## Solving for the share of As replaced by P at which ScAs (rock salt) reaches a target maximum zone-centre vibration frequency

We seek the share of As replaced by P at which ScAs (rock salt) has a maximum zone-centre vibration frequency of 283 cm⁻¹, within 4 cm⁻¹. The calculations use PET-OMAD-S in UPET. Only the following settings can be computed: 0, 25, 50, 75 and 100 %.

We start at 0 %. The result is 243 cm⁻¹. An extreme setting was tried first. The value there is too low. Only one direction is left open. Setting 25 % is run next. It yields 268 cm⁻¹.

Draw a straight line through the last two points. It meets the target near 40 %. At 50 %, the closest setting, we get 284 cm⁻¹. This matches the target of 283 cm⁻¹ within the tolerance. The search ends after three runs.